## How I found the biaxial strain in the (10-10) plane for a chosen density in NaSnP (P6_3mc)

Here the goal is a density of 3.534 g/cm³ for NaSnP (P6_3mc), to within 0.008 g/cm³, by adjusting the biaxial strain in the (10-10) plane. I did the calculations with PBE in the unnamed plane-wave code. Keep in mind that I can only compute at 0, +1, +2 and +3 %.

First I tried 0 %. That gives 3.647 g/cm³. The result so far is too high, and stretching a crystal usually lowers its density. That points to +2 %, and the run there gave 3.533 g/cm³. That meets the target within the tolerance, after two runs. For exactly 3.534 g/cm³, interpolation between the runs gives about +1.98 %.